# Finding the share of Ni replaced by Pt that gives Co4Ni3Cu5 (Pmm2) its target Young's modulus

This memo tracks a search: for Co4Ni3Cu5 (Pmm2), what share of Ni replaced by Pt brings the Young's modulus to 154 GPa within 1 GPa? Each run uses PET-OMat-S in UPET 0.3.1. We can run the calculations at 0, 33.3, 66.7 and 100 % and at no other settings.

First up is 0 %, giving 181 GPa. Run one was already at the end of the range, and the value was too high. That leaves one direction to go, so the next run used 66.7 %. Result: 164 GPa.

We are heading the right way, just not far enough yet. At 100 % the result is 154 GPa. That result is within the tolerance, which wraps up the search after three runs.